Our goal is a minimum direct gap of 4.901 eV for Cs3RbCl4 (Cmmm), within 0.009 eV, and the setting we can change is the strain along [010] under uniaxial stress. We find it by running PBE calculations in VASP. Only the following settings are open to us for calculations: -1, 0, +1 and +2 %. Any answer must come from one of these.

Our first calculation is at 0 %, and the result is 4.960 eV. The result is higher than we want, but one run cannot tell us the direction to take. We therefore make a second run at +2 %, which gives 4.872 eV. The last two runs define a straight line, and that line reaches the target near +1.3 %. The closest setting on offer is +1 %. It gives 4.918 eV. Between +1 % and +2 % there is no further setting to try, and the target of 4.901 eV falls between their results. Since neither lies within the tolerance, no setting matches. Of the two, +1 % comes closest, giving 4.918 eV. Joining the two results by a straight line, we would reach the target at about +1.4 %.

To keep track of the steps, all runs are collected here in the order they were carried out.

```
strain (%)  minimum direct gap (eV)
0                             4.960
2                             4.872
1                             4.918
```